One at a time, 12 crystals that contain scandium are calculated with r2SCAN in the unnamed code until one has a band gap of 3.0 eV, within 0.1 eV. Each candidate has a known volume per atom from earlier calculations. They are as follows.

```
candidate            volume per atom (Å³)
ScPdSi (P-62m)                      16.35
Sc8P3I3 (C2/m)                      23.76
LuScAlGaO6 (R3)                     10.45
Sc3AlGaN5 (Cmcm)                    10.50
YScAlGaN4 (Pm)                      13.29
ScN (P6_3/mmc)                      13.39
ScAl2BiO6 (R32)                     10.14
Sc4PdPt3Sb4 (P-43m)                 21.34
ScIn3N4 (Pm-3m)                     12.35
LaYSc2O6 (P4/mmm)                   12.96
YSc2Ga2InN6 (Cm)                    11.60
ScPb2BiO6 (Fm-3m)                   14.15
```

Earlier results suggest a rule for crystals that contain scandium. Those with a larger volume per atom mostly show a smaller band gap, and the next candidate is picked accordingly. The search starts with ScPdSi, whose band gap comes out at 0.0 eV. That is too low, so next comes a crystal with a smaller volume per atom: ScAl2BiO6, at 10.14 Å³. It gives 3.0 eV. The crystal matches the target of 3.0 eV, so no further crystals need checking.